## Finding the biaxial strain in the (100) plane that gives BiVO4 (I4_1/amd) a chosen in-plane stress

Here the in-plane stress of BiVO4 (I4_1/amd) should come out at 2.843 GPa, within 0.300 GPa. The unknown is the biaxial strain in the (100) plane. We search for it with HSE06 runs in VASP. Calculations can be run at -1.6, -0.8, +0.8 and +1.6 %, and at no other setting.

We start at −0.8 %. The result is −2.462 GPa. The current value is too low. It is known that more stretching needs more tensile stress. This points towards +1.6 %, which gives 3.900 GPa.

The results at −0.8 % and +1.6 % bracket the target. We try +0.8 %, which lies between them, and get 2.187 GPa. We stop here with no setting found. Between the neighbours +0.8 % and +1.6 %, the results straddle 2.843 GPa. Neither is within the tolerance. +0.8 % is nearest, giving 2.187 GPa. A straight line through both results hits the target at around +1.11 %.

All of these runs are collected in the following table. They appear in the order they were carried out.

```
strain (%)  in-plane stress (GPa)
−0.8                       −2.462
1.6                         3.900
0.8                         2.187
```